A screen of crystals of space group P4/mmm for a chosen formation energy

Among 12 crystals of space group P4/mmm, we look for a formation energy of -0.6514 eV/atom, give or take 0.1000 eV/atom. The candidates are calculated one after another using PBEsol in Quantum ESPRESSO 7.5. Earlier calculations give the mean nearest-neighbour distance of each candidate, listed below.

\begin{tabular}{lr}
\hline
candidate & mean nearest-neighbour distance (Å) \\
\hline
ZrVC2 & 2.1881 \\
La2ZnSnO6 & 2.1282 \\
Li2TaNbO6 & 2.1170 \\
Ba3ZrSn2O9 & 2.2374 \\
InHgO & 2.4158 \\
MnFeNi5Pd & 2.4674 \\
NbRu & 2.7273 \\
Mg3ZnS4 & 2.5411 \\
K2NbVO6 & 2.0701 \\
Zn4HgAs3 & 2.6119 \\
SrCaSn2O6 & 2.1828 \\
NbRu2Mo & 2.7333 \\
\hline
\end{tabular}

In earlier results for crystals of space group P4/mmm, mean nearest-neighbour distance and formation energy mostly rise together: a larger mean nearest-neighbour distance tends to mean a higher formation energy.

The search begins with Li2TaNbO6, which gives -2.5539 eV/atom. Too low. We move to Mg3ZnS4, whose mean nearest-neighbour distance is larger at 2.5411 Å, and get -1.2541 eV/atom. With the result below the target, the next choice is Zn4HgAs3, which has a larger mean nearest-neighbour distance of 2.6119 Å. Its result is 0.0244 eV/atom. After three runs, the search ends without a match. Judging by the results so far and the rule that guided the search, the crystal we want should have a mean nearest-neighbour distance between 2.5411 Å and 2.6119 Å, but none of the untried candidates falls in that range. The closest result came from Mg3ZnS4, at -1.2541 eV/atom.